## Screening crystals that contain tin for a chosen band gap

One at a time, 16 crystals that contain tin are calculated with LAK in VASP until one has a band gap of 1.766 eV, within 0.200 eV. The structures were relaxed beforehand with PBE.

Each candidate comes with a known mean atomic mass, listed below.

```
candidate,structure,mean atomic mass (u)
SnS,Pnma,75
CuAuSn2,R3,124
Si3Ge10Sn3,Imm2,73
MgSnAs2,Ima2,73
SnO2,rutile,50
Sn2BiSbO7,Imma,62
Pd3Sn,Cu3Au type,109
CsKSn2I6,P4/mmm,117
SnPbO3,cubic perovskite,75
CuSnPF,P4/mmm,58
Sr2HfSnO6,Fm-3m,57
Sr3Ti2SnO9,P4/mmm,41
Ba2TiSnO6,P4mm,54
Sr2TaSnO6,Fm-3m,57
Sr2TiSnO6,I4/m,44
Y2GeSnO7,Cm,44
```

Among crystals that contain tin, a higher mean atomic mass mostly goes with lower values of band gap, according to earlier results. The search uses this.

1. The first candidate is Y2GeSnO7, with a band gap of 4.014 eV.
2. This is above the target. A candidate with a higher mean atomic mass should help, and SnS has one, at 75 u. Its result is 1.325 eV.
3. The value is too low, so Si3Ge10Sn3 is tried next for its lower mean atomic mass of 73 u. It gives 0.000 eV.
4. Moving to Si3Ge10Sn3 took the result away from the target, so the mean atomic mass is only a rough guide. The search goes on. To raise the value, you take SnO2, with a lower mean atomic mass (50 u), and obtain 1.681 eV.

The search therefore ends here with the crystal sought.